# Biaxial strain in the (0001) plane needed for the target volume per atom of SiC (P6_3mc)

At which biaxial strain in the (0001) plane does the volume per atom of SiC (P6_3mc) come to 10.41 Å³, within 0.03 Å³? We answer this with PBE calculations in GPAW 26.7.0. At present, runs can be done only at -1.5, -0.75, 0, +0.75 and +1.5 %.

The first run, at 0 %, gives 10.55 Å³. The value so far is too high. Since stretching a crystal usually gives it more volume, the next run used -0.75 %, which gave 10.41 Å³. That lies within tolerance of the target of 10.41 Å³. The search ends after two runs.